I wanted to find the pressure at which Ga4C (P-43m) had a mean nearest-neighbour distance of 1.973 Å, to within 0.002 Å, and ran LDA calculations in Quantum ESPRESSO 7.5 to find it. Only the settings 0, 2, 4, 6 and 8 GPa were available for runs, so I could not check anything in between.

My first run was at 0 GPa. It gave 2.014 Å.
With the result too high, I used the fact that pressure usually brings the atoms closer together to pick the side of the next step. 2 GPa gave 2.003 Å.
A linear estimate from the previous two points gave about 7.5 GPa. I ran the nearest available setting, 8 GPa, which gave 1.974 Å.
Since that was close enough to 1.973 Å, no further runs were needed.